For SiC (zinc blende), the biaxial strain in the (111) plane was sought at which the minimum direct gap equals 4.45 eV, within 0.01 eV. The answer was obtained from PBE calculations in Quantum ESPRESSO 7.5. The answer has to be looked for among -1.5, -1, -0.5 and 0 %, since runs are possible at these settings only.

The first run, at -0.5 %, gave 4.52 eV.

Too high a value was obtained, and one run does not show which way to go. A second run at -1.5 % gave 4.45 eV. The target of 4.45 eV is met within the tolerance, so no further runs were needed.